We search 10 crystals that contain vanadium for a volume per atom of 14.5 Å³ within 0.2 Å³, running r2SCAN in VASP 6.6.1 on one candidate after another.

Below, the table shows the mean atomic mass already available for all candidates.

| candidate | structure | mean atomic mass (u) |
|---|---|---|
| TaVN2 | Amm2 | 65 |
| Ta2V3Si | P6_3/mmc | 90 |
| V2N | R-3m | 39 |
| VSiC2 | P3m1 | 26 |
| TiNbV2Si8 | Pmm2 | 39 |
| VCrO4 | Cmmm | 28 |
| HfVMo2O8 | C222 | 46 |
| VWSi4 | I4_1/amd | 58 |
| V3Cr | Fm-3m | 51 |
| V3W2MoSi3 | I4mm | 78 |

For crystals that contain vanadium, earlier results link a higher mean atomic mass to a larger volume per atom in most cases, and the search follows this trend. We start with VSiC2, which gives 10.8 Å³. That is too low, so the next candidate has a higher mean atomic mass: TaVN2, at 65 u. It gives 9.8 Å³. TaVN2 breaks the rule of thumb and moves the value away from the target. Other factors besides mean atomic mass clearly matter, so the search proceeds. To raise the value, we pick a crystal with a higher mean atomic mass, Ta2V3Si at 90 u. It gives 14.6 Å³. That value meets the target, which identifies this crystal and ends the search.